# Setting the volume per atom of Pt2Ru2Si3Ge (Pm) by biaxial strain in the (001) plane

This search uses PBEsol in SIESTA 5.4.2 to find out at which biaxial strain in the (001) plane the volume per atom of Pt2Ru2Si3Ge (Pm) comes to 14.427 Å³, within 0.050 Å³. The available settings are limited to -3, -1.5, 0, +1.5 and +3 %.

First up is −1.5 %, giving 14.196 Å³. So far the result is too low, and stretching a crystal usually gives it more volume. That points to +1.5 %, and the run there gives 14.675 Å³. Using a straight line through the two latest runs, the estimate is about −0.1 %. The nearest setting available is 0 %. Result: 14.434 Å³. That falls within tolerance, which finishes the search in three runs.